**Locating a crystal with a given net spin moment per atom among crystals that contain samarium**

Among 10 crystals that contain samarium, the one with a net spin moment per atom of 1.119 μB, within 0.060 μB, is sought. The net spin moment per atom is calculated for one candidate at a time, with PBE in VASP 6.6.1. Earlier calculations give the following values of density of states near the Fermi level for the candidates.

```
candidate           DOS within 0.2 eV of the Fermi level (states/eV per atom)
SmTiSO2 (P4/mmm)                                                        1.603
SmCuBiO4 (I4mm)                                                         0.729
NaSmS2 (P4/mmm)                                                         1.649
SmFe2Sb2 (I4/mmm)                                                       2.015
Sm2TiAlO6 (P4/mmm)                                                      1.480
SmYCuO4 (I4mm)                                                          0.761
SmY2ClO4 (P4/mmm)                                                       0.601
SmZn2Pd2 (I4/mmm)                                                       2.532
Sr2SmIn (Heusler)                                                       3.433
SmO (rock salt)                                                         3.366
```

Earlier results are available for crystals that contain samarium. They show that those with a higher density of states near the Fermi level mostly have a larger net spin moment per atom, and the candidates are chosen accordingly.

First, SmYCuO4 is calculated. The result is 0.694 μB. The result is too low. A higher density of states near the Fermi level is therefore sought. Sm2TiAlO6 is chosen (1.480 states/eV per atom), and it gives 1.098 μB. This crystal meets the requirement. The search is finished after two runs.